Finding a crystal with a target volume per atom among crystals of space group Cmm2

Among 10 crystals of space group Cmm2, we search for one with a volume per atom of 14.187 Å³, within 0.800 Å³, calculating each candidate in turn with PBE in CP2K 2026.2.

The following table gives the known mean atomic mass of each candidate.

| candidate | mean atomic mass (u) |
|---|---|
| TiNbV2S8 | 42 |
| SiGeSn2O8 | 39 |
| Si7Ge | 34 |
| NbAu3Se2S2 | 113 |
| TiSiSn2O8 | 37 |
| NbVMo2O8 | 39 |
| Zn3CdTe2S2 | 78 |
| SiGePb2O8 | 54 |
| AlIn3Sb2As2 | 96 |
| Cd2Hg2TeSe2S | 118 |

In earlier results for crystals of space group Cmm2, candidates whose mean atomic mass is higher mostly have a volume per atom that is larger. This guides which one the search tries.

The first candidate is Cd2Hg2TeSe2S, and its volume per atom comes out at 31.059 Å³. To bring the value down, we try SiGePb2O8, with a mean atomic mass of 54 u, which is lower. It returns 11.798 Å³. Too low. We turn to Zn3CdTe2S2, whose mean atomic mass is higher at 78 u, and obtain 26.350 Å³. After three runs, the search ends without a match. The results so far and the rule that guides the search put the mean atomic mass of the wanted crystal between 54 u and 78 u, yet none of the untried candidates falls in that range. The closest result belongs to SiGePb2O8, at 11.798 Å³.